Finding the strain along [1-100] under uniaxial stress at which Pt5Se3S7 (P3m1) reaches a set mean nearest-neighbour distance

I want the strain along [1-100] under uniaxial stress at which Pt5Se3S7 (P3m1) has a mean nearest-neighbour distance of 2.4422 Å, to within 0.0002 Å. The runs are rev-vdW-DF2 calculations in VASP 6.6.1. I can only run the calculations at -1.6, -0.8, 0, +0.8 and +1.6 %.

I start at 0 %, which gives 2.4417 Å. Stretching a crystal usually moves its atoms apart. With the current value too low, that points me to +0.8 %, and the run there gives 2.4423 Å. This is close enough to 2.4422 Å, and the search ends.